Target mean nearest-neighbour distance for Sr2SnO4 (Cmce): scan of share of Sr replaced by Ba

Which share of Sr replaced by Ba gives Sr2SnO4 (Cmce) a mean nearest-neighbour distance of 2.2146 Å within 0.0040 Å? Runs with r2SCAN in VASP 6.6.1 answer this. Runs are possible only at 0, 25, 50, 75 and 100 %.

Run 1 at 100 %: 2.2363 Å. The first run used the extreme setting, and its value was too high, so only settings on one side remain. Next is 50 %, giving 2.1957 Å.

A straight line through the last two runs reaches the target at about 73 %. The nearest available setting, 75 %, gives 2.2161 Å. That matches 2.2146 Å within tolerance, and the search stops here, after three runs.